This section seeks the biaxial strain in the (0001) plane for which Cs6Cl4O (R-3c) attains a strain normal to the plane of -0.900 %, allowing a deviation of 0.100 %. The strain normal to the plane is calculated with PET-OMat-S+D3(BJ) using UPET 0.3.1. Runs were possible at -2, -1, +1 and +2 % only, and the discussion below is confined to these settings.

At -2 %, the initial calculation yields a value of 1.255 %.

At +1 %, the calculation gives -0.612 %. This setting was selected because the preceding value was too high and because a crystal that is stretched in a plane usually gets thinner across it.

Although the change went the right way, it fell short of the target, so the setting is advanced to +2 %. The result there is -1.269 %.

The search ends without a setting that meets the tolerance. The settings +1 % and +2 % are adjacent, and their results enclose the target of -0.900 %, but both lie outside the permitted deviation. The closest result is that of +1 %, namely -0.612 %. Interpolating linearly between the two gives an estimate of about +1.4 %.

The table that follows records each run in turn, from the first to the last.

```
strain (%)	normal strain (%)
-2	1.255
1	-0.612
2	-1.269
```